## Screening of crystals that contain rhenium for a given density of states at the Fermi level

This report covers a search among 10 crystals that contain rhenium for a density of states at the Fermi level of 0.625 states/eV per atom within 0.010 states/eV per atom. Each candidate is calculated separately with r2SCAN+rVV10 in VASP. All structures were first relaxed with PBE+D3(BJ) and then used as input. Candidates and their known mean atomic masses:

\begin{tabular}{lrr}
\hline
candidate & structure & mean atomic mass (u) \\
\hline
ReSnSe2S2 & P3m1 & 87.8 \\
HfReSe2S2 & P3m1 & 97.8 \\
ReTeS & R3m & 115.3 \\
ReWSe2S2 & P3m1 & 98.7 \\
ReSeS & P-3m1 & 99.1 \\
ReWSe2S2 & P-6m2 & 98.7 \\
ReSeS & R3m & 99.1 \\
ReMoSe2S2 & P3m1 & 84.0 \\
Re2TeSe3 & P3m1 & 122.8 \\
ReTeSe & R3m & 130.9 \\
\hline
\end{tabular}

Among crystals that contain rhenium, a higher mean atomic mass has mostly gone with a higher density of states at the Fermi level in earlier results, and the search uses this to choose the next candidate.

Run 1: ReTeS, 0.875 states/eV per atom. The result is too high. ReSnSe2S2, with a lower mean atomic mass (87.8 u), follows and gives 0.395 states/eV per atom. Too low. Moving to a higher mean atomic mass, ReSeS (P-3m1) (99.1 u) is calculated and yields 0.619 states/eV per atom. The search ends here with this crystal. Total: three runs.